The target is a minimum direct gap of 0.54 eV, with a tolerance of 0.08 eV. There are 9 crystals of space group Imm2 to choose from. Each minimum direct gap comes from a PBE calculation in CP2K. The mean atomic mass is already known for each candidate. It is listed below.

\begin{tabular}{lr}
\hline
candidate & mean atomic mass (u) \\
\hline
Zr2Si3O10 & 28.45 \\
ZrHfTiO6 & 45.95 \\
Cd7Te2Se2S3 & 92.59 \\
CaMgTi2O6 & 25.61 \\
YScInN3 & 48.45 \\
Si3Ge2Sn & 58.04 \\
YScAlN3 & 33.81 \\
YScGaN3 & 40.93 \\
Sc4AlIn2N7 & 38.18 \\
\hline
\end{tabular}

Candidates are chosen with one trend in mind. In earlier results for crystals of space group Imm2, those with a higher mean atomic mass mostly show a smaller minimum direct gap.

For ZrHfTiO6, the first candidate, the minimum direct gap is 1.75 eV.

The value exceeds the target. The search moves to a higher mean atomic mass. Si3Ge2Sn has 58.04 u and gives 0.21 eV.

By a straight line through the last two results, the target lies near a mean atomic mass of 55.45 u. The next candidate is YScInN3, with 48.45 u. It gives 1.51 eV.

The search ends here without a match. Based on the results so far and the rule that guided the search, the wanted crystal should have a mean atomic mass between 48.45 u and 58.04 u. None of the untried candidates falls in that range. The closest result was that of Si3Ge2Sn, at 0.21 eV.